# Screening of crystals of space group P-3m1 that contain oxygen by longitudinal speed of sound

The question addressed was which of 16 crystals of space group P-3m1 that contain oxygen would have a longitudinal speed of sound of 4.09 km/s with a tolerance of 0.20 km/s. Calculations with PBEsol in the unnamed code were performed on one candidate at a time.

The following table records the volume per atom of the candidates, taken from calculations made earlier.

```
candidate   volume per atom (Å³)
Ba3TiSn2O9                  13.5
ScGaCu2O4                   11.7
SrPbO2                      16.9
K3NaS2O8                    14.5
Ba3ZrSn2O9                  14.2
SrCaO2                      15.0
Ca2ZnO3                     12.1
Ba3Zr2PbO9                  14.9
Y2O3                        13.3
Ti3Mo3C2O4                  10.1
Ca2MgO3                     12.1
ScGa2InO6                   11.2
Hf2CO                       11.9
Nb3SnPb2O9                  13.1
ScInW2O8                    17.8
Ba3HfSn2O9                  14.1
```

For crystals of space group P-3m1 that contain oxygen, previous results indicated that the volume per atom and the longitudinal speed of sound mostly moved in opposite directions, those with a larger volume per atom having a lower longitudinal speed of sound. This informed the selection. Ca2ZnO3 was calculated first, and its longitudinal speed of sound was found to be 6.63 km/s. The value lay above the target, so the search moved to a larger volume per atom. For SrPbO2, with 16.9 Å³, the calculation gave 4.01 km/s. The target was met by SrPbO2, with a value of 4.01 km/s, after two runs.